This section follows a search for the strain along [0001] under uniaxial stress at which the band gap of Si2H2O3 (R-3) equals 8.10 eV within 0.01 eV, using HSE06@PBE in GPAW. The crystal structures used here had been relaxed beforehand with r2SCAN+D3(BJ). It is worth keeping in mind that the runs are limited to a fixed set of settings, namely -1.2, 0, +1.2 and +2.4 %.

The search begins at 0 %, where the value is 8.12 eV. Too high, then. To learn which way to go, a second run is made at +2.4 %, and it gives 8.19 eV.

A linear estimate based on the last two runs places the target at roughly −0.7 %. At −1.2 %, the closest setting we can use, the result is 8.09 eV. This is within the tolerance of the target, so the search ends here.